## Volume per atom of CuAgPdSn (R3m) as a function of pressure: locating a target value

This section determines, by PET-OMAD-S calculations in UPET, the pressure that brings the volume per atom of CuAgPdSn (R3m) to 15.189 Å³ with a tolerance of 0.060 Å³. The set of permitted settings is limited to 0, 3, 6, 9 and 12 GPa, and any run must use one of these.

Run one is made at 0 GPa and gives 15.904 Å³. The value so far is too high. Since pressure lowers the volume per atom, the next setting lies on the side this indicates, and 6 GPa gives 15.216 Å³. With this the target of 15.189 Å³ is met to within tolerance, and no further runs are needed.